For TiNbO4 (Imm2), we seek the share of O replaced by N at which the lattice parameter b comes to 6.115 Å within 0.006 Å, using AM05 calculations in SIESTA. Calculations are available only at 0, 6.25, 12.5 and 25 %, so the answer must be chosen from these settings.

In the first run, at 25 %, the value obtained is 6.296 Å. A value above the target at the extreme first setting leaves only the settings on one side. Of these, 12.5 % comes next and yields 6.174 Å. From a linear estimate based on the last two runs, the target should lie near 6.5 %. The run at 6.25 %, the nearest available setting, gives 6.135 Å. The last step went the right way but not far enough, so the next run goes further, to 0 %. It gives 6.103 Å. The search ends without a match. Neighbouring settings 0 % and 6.25 % give results on either side of 6.115 Å, neither within the tolerance. Of the two, 0 % comes closest with 6.103 Å. Interpolating linearly between them gives about 2.3 % for the target.